We search 12 point defects in crystals that contain phosphorus for a change in volume per atom of 3.004 %, within 0.090 %, running LDA in VASP for one candidate at a time.

The candidates and their distance to the site's neighbours, as found in earlier calculations, are these:

\begin{tabular}{lrrr}
\hline
candidate & crystal structure & defect & mean distance to neighbours (Å) \\
\hline
Al4AsP3 & Amm2 & Mg-doped, −1.2\% biaxial strain in the (001) plane, cell of 32 atoms & 2.49 \\
Ga3As2P & P3m1 & Si-doped, cell of 36 atoms & 2.35 \\
Ga2InAsP2 & P3m1 & N-doped, cell of 24 atoms & 2.07 \\
Al4Ga2As5P & P3m1 & Te-doped, cell of 36 atoms & 2.68 \\
LiZnP & half-Heusler & Mg-doped, cell of 48 atoms & 2.47 \\
Al2In2As3P & R3m & Mg-doped, cell of 32 atoms & 2.53 \\
TaNbP2 & Imm2 & S-doped, +0.5\% biaxial strain in the (010) plane, cell of 36 atoms & 2.51 \\
Hf2Ru2AsP & P-6 & Si-doped, cell of 36 atoms & 2.62 \\
In6As5P & C222 & Te-doped, cell of 24 atoms & 2.85 \\
SbPO5 & C2/c & N-doped, cell of 28 atoms & 1.62 \\
Ga2AsP & Pm & Se-doped, cell of 24 atoms & 2.52 \\
TaWMo3P5 & P3m1 & 6.67\% Se & 2.53 \\
\hline
\end{tabular}

The choice is guided by earlier results for point defects in crystals that contain phosphorus, where a larger distance to the site's neighbours mostly went along with a larger change in volume per atom.

The calculation for Se-doped Ga2AsP, our first candidate, gives a change in volume per atom of 1.315 %. That's too low, so next is a crystal with a larger distance to the site's neighbours: Te-doped In6As5P, at 2.85 Å. It gives 3.065 %. This crystal meets the target, and the search ends after two runs.